Target: an ionisation energy of 6.154 eV for BeSe (wurtzite), within 0.020 eV, to be reached by adjusting the thickness of a film with (11-20) faces. Runs use PBE in SIESTA. We can run at 3.7, 7.3, 11 and 14.6 Å, nothing in between.

Starting at 7.3 Å: 6.305 eV. The result lies above the target, so a second run at 11 Å is needed to find the direction. It gives 6.158 eV. This is within the tolerance, so the search ends.